### Finding a crystal with a set density of states near the Fermi level among crystals of space group Pmm2

Which of 15 crystals of space group Pmm2 reaches a density of states near the Fermi level of 0.31 states/eV per atom? A deviation of up to 0.04 states/eV per atom is accepted. The candidates are calculated one after the other, using PBE in VASP.

Input data: the volume per atom of each candidate, from earlier calculations.

```
candidate,volume per atom (Å³)
HfTaNb2Si4,16.402
Ta3VP4,15.370
InAuPdPt,17.232
Ti2VMoSi4,14.515
WMoSiN,12.951
AlCu6Bi,14.607
Ge5C3,14.553
FeNi6Pt,11.681
AgIrW2,15.683
FeCoNi3Pt3,13.016
K2TaNbS6,25.547
Li3Al2Pd3,14.361
ZrVCu6,13.499
ZnGeSeS,21.362
In3Ag3Sn2,24.018
```

Among crystals of space group Pmm2, a larger volume per atom mostly goes with a lower density of states near the Fermi level. Earlier results show this. The search uses it as a guide.

First, Ta3VP4 is tried. Its density of states near the Fermi level is 0.19 states/eV per atom.

Too low. The next pick is Li3Al2Pd3, whose volume per atom is smaller, at 14.361 Å³. It gives 0.40 states/eV per atom.

The last two results define a straight line. It reaches the target near a volume per atom of 14.793 Å³. AlCu6Bi is the nearest candidate left, at 14.607 Å³. It gives 0.30 states/eV per atom.

This crystal is the one sought. The search ends after three runs.